To find the biaxial strain in the (0001) plane that gives Zr (hcp) a volume per atom of 22.8 Å³ within 0.1 Å³, I ran PET-MAD-S 1.6 calculations in UPET. Runs are possible only at -3.6, -2.4, -1.2 and 0 %.

Run one, at -1.2 %: 23.2 Å³. The value so far is too high. Since stretching a crystal usually gives it more volume, the next run was -2.4 %, which gave 22.8 Å³. That is close enough to 22.8 Å³, so no further runs are needed.